Which isotropic strain gives MoS2 (P6_3/mmc) the band gap we want

What isotropic strain puts the band gap of MoS2 (P6_3/mmc) at 0.36 eV? Within 0.02 eV is good enough. We try settings one by one with PBEsol in the unnamed plane-wave code. We can't pick any setting we like. We can run at -3, -2.4, -1.8, -1.2, -0.6 and 0 %, and only there.

First run: 0 %. Result: 0.52 eV. Too high at the extreme setting. So we can drop that end and look only the other way. -1.2 % is next. The result is 0.42 eV. The straight line through the last two results reaches the target near -1.92 %. So next is -1.8 %, the closest we have. That gives 0.36 eV. That is within the tolerance. We stop here.